This record addresses the following question: at which biaxial strain in the (0001) plane does the band gap of Zn2GeSnO6 (R3) reach 3.373 eV, within 0.030 eV? The answer is determined by calculations with HSE06@PBE in GPAW 26.7.0. Prior to these calculations, all structures had been relaxed using r2SCAN. Results exist for the settings 0, +0.75, +1.5 and +2.25 % only. Intermediate settings were not computed.

The search begins at 0 %, where the result is 3.689 eV.

The search began at the end of the range of settings. That result exceeded the target, which leaves settings in only one direction. Accordingly, +0.75 % followed, with a result of 3.567 eV.

A linear estimate from the last two results places the target near +1.94 %. The closest setting, +2.25 %, gives 3.315 eV.

Between +0.75 % and +2.25 % the result passes the target. The intermediate setting +1.5 % is therefore tried, giving 3.448 eV.

For this entry no available setting is accepted. The target, 3.373 eV, falls between the results at +1.5 % and +2.25 %, two neighbouring settings, and neither is within the tolerance. The closest value, 3.315 eV, comes from +2.25 %. On a straight line between the two results the target corresponds to about +1.92 %.